At what thickness of a film with (11-20) faces does the mean nearest-neighbour distance of MoP (WC type) come to 2.401 Å, within 0.001 Å? This is answered by calculations with PET-MAD-S 1.6, carried out in UPET 0.3.1. Calculations exist at 4.8, 6.4, 8 and 9.6 Å. Settings in between were not run.

At 9.6 Å, the first calculation gives 2.411 Å.

The first run used a setting at one end of the available range, and its value came out too high. Only settings on one side of it remain, so the next run uses 6.4 Å. It gives 2.401 Å.

This meets the target of 2.401 Å within the tolerance. The search took two runs in total.